Runs with PBE+D3(BJ) in VASP 6.6.1 determine at which biaxial strain in the (0001) plane the band gap of ZrHfS4 (P-3m1) comes to 0.91 eV, within 0.01 eV. Calculations can be run at 0, +1.5, +3 and +4.5 % only.

First run at 0 %: 0.72 eV. Run one, at the limit of the range, gave too low a value, which leaves the settings on one side. Of these, +1.5 % is next and yields 0.79 eV.

By a straight line through the last two runs, the target lies near +4.1 %. At +4.5 %, the nearest available setting, the result is 0.91 eV. This is within the tolerance. The search is complete after three runs.

The following table collects the runs in the sequence in which they were performed.

| strain (%) | band gap (eV) |
|---|---|
| 0 | 0.72 |
| 1.5 | 0.79 |
| 4.5 | 0.91 |